The goal is a mean nearest-neighbour distance of 1.876 Å for Si7SnC8 (Cm), within 0.001 Å. We change the pressure and calculate the mean nearest-neighbour distance with r2SCAN, using VASP 6.6.1. Only the settings 0, 3, 6 and 9 GPa can be used for the runs.

First we calculate at 3 GPa. This gives 1.884 Å.

So far the result is too high. We use a known fact here: pressure usually brings the atoms closer together. This points to 6 GPa, which gives 1.876 Å.

That meets the target of 1.876 Å. No more runs are needed.